The question is this. At which pressure does the lattice parameter a of Li2S (antifluorite) reach 5.61 Å, within 0.01 Å? We answer it with calculations using PBEsol in VASP. Not every setting can be computed. The runs are limited to 0, 1.5, 3 and 6 GPa.

At 6 GPa, the starting point, the value comes out as 5.45 Å. Here the result is too low. Since pressure usually shortens the lattice parameters, we can tell where to look rather than guess. The next run uses 1.5 GPa, and it yields 5.59 Å. The change helped, yet the target is still ahead. The next run, at 0 GPa, yields 5.65 Å. The search ends without a match. The results for 0 GPa and 1.5 GPa bracket 5.61 Å, yet neither falls within the tolerance. We keep 1.5 GPa as the closest, at 5.59 Å. A linear estimate places the target near 1.0 GPa.